Determination of the share of S replaced by Se at which ZrWS2 (Pmm2) attains a prescribed lattice parameter b

For ZrWS2 (Pmm2), the share of S replaced by Se is sought at which the lattice parameter b amounts to 3.401 Å, with a tolerance of 0.002 Å. Calculations with PBE in VASP 6.6.1 serve to find it. The settings open to calculation are restricted to 0, 6.25, 12.5 and 25 %.

The first run, at 0 %, gives 3.387 Å. The first run was made at the outermost setting available, and the value it gave lies below the target. Only settings on one side therefore remain, and the next run is made at 6.25 %, which gives 3.394 Å.

A linear estimate from the last two runs places the target at about 12.5 %. The run is therefore made at 12.5 %, the nearest available setting, and yields 3.400 Å. This is within the tolerance, and the search ends.